Matching a required effective electron mass within crystals of space group P6_3/mmc

The task in this entry is to find, among 9 crystals of space group P6_3/mmc, one whose effective electron mass is 0.63 mₑ within 0.02 mₑ. Each candidate is calculated separately with GLLB-SC in GPAW. Before these calculations I relaxed the crystal structures with a different method, r2SCAN.

From earlier calculations, the candidates have the minimum direct gaps shown here.

\begin{tabular}{lr}
\hline
candidate & minimum direct gap (eV) \\
\hline
Li3Sb & 2.673 \\
NaS & 2.808 \\
Na3Sb & 1.881 \\
PbTe & 2.021 \\
MgHCl & 6.694 \\
ZnMoN2 & 1.706 \\
K3Sb & 2.402 \\
Rb3Sb & 1.997 \\
SiO2 & 10.159 \\
\hline
\end{tabular}

In earlier results for crystals of space group P6_3/mmc, crystals with a larger minimum direct gap mostly had a larger effective electron mass. I rely on this when picking the next candidate. A first calculation, for K3Sb, gives an effective electron mass of 0.25 mₑ. To bring the value up I take MgHCl, whose minimum direct gap of 6.694 eV is larger. It yields 0.49 mₑ. A straight line through the last two results puts the target at a minimum direct gap of about 9.198 eV. Of the candidates left, SiO2 comes nearest with 10.159 eV, and it gives 0.62 mₑ. This crystal fits 0.63 mₑ, and it ends the search after three runs.